We asked at which biaxial strain in the (100) plane the density of LiRh3 (Imm2) reaches 9.878 g/cm³, to within 0.020 g/cm³, and answered this with PET-MAD-S 1.6 calculations in UPET. Only the settings -1.6, -0.8, 0, +0.8 and +1.6 % are accessible in these calculations.

A first run at +0.8 % gives 9.814 g/cm³. Our value is too low. We know that stretching a crystal usually lowers its density, so the next setting to try is −0.8 %, and it yields 10.020 g/cm³.

The linear estimate based on the last two runs is about +0.30 %. At 0 %, the nearest setting available, the result is 9.920 g/cm³. The search ends without a setting that satisfies the tolerance. Although the target of 9.878 g/cm³ falls between the results at 0 % and +0.8 %, both miss it by more than the tolerance. The nearer result is that of 0 %, at 9.920 g/cm³, and interpolating linearly gives about +0.32 %.